**Screening films that contain tellurium for a target electron affinity**

Which of 11 films that contain tellurium has an electron affinity of 3.89 eV, to within 0.05 eV? Each candidate is calculated in turn with PBEsol in GPAW. Before these calculations, the structures had been relaxed using LDA. Earlier calculations give the following band gap for the candidates:

\begin{tabular}{lrrr}
\hline
candidate & crystal structure & film & band gap (eV) \\
\hline
CdTe(110) & zinc blende & 11.4 Å & 1.35 \\
ZnHg2Te2S(010) & – & 13 Å, S at the surface & 0.31 \\
Cd2TeS(11-20) & P3m1 & 4.3 Å & 2.33 \\
YBiTeO2(100) & I4mm & 3.9 Å & 1.75 \\
ZnHg2Te3(010) & – & 13 Å, Te at the surface & 0.72 \\
Cs2TeCl6(111) & Fm-3m & 17.4 Å & 2.38 \\
Cd2TeSe(11-20) & P3m1 & 4.4 Å & 2.22 \\
CdPbTeSe(11-20) & R3m & 8.5 Å & 0.91 \\
InCuTe2(110) & I-42d & 8.7 Å & 0.81 \\
MnCdTe2(11-20) & P-3m1 & 4.1 Å & 0.46 \\
Sb4Te3S3(010) & C2/m & 4.1 Å & 1.29 \\
\hline
\end{tabular}

Among films that contain tellurium, a larger band gap has mostly gone with a smaller electron affinity in earlier results. The search uses this to pick the next candidate.

The search starts with ZnHg2Te2S(010), which gives 4.78 eV.

As the result is too high, the search moves to a larger band gap, choosing CdTe(110) (1.35 eV). This gives 3.86 eV.

At 3.86 eV, CdTe(110) falls within the tolerance, and the search ends after two runs.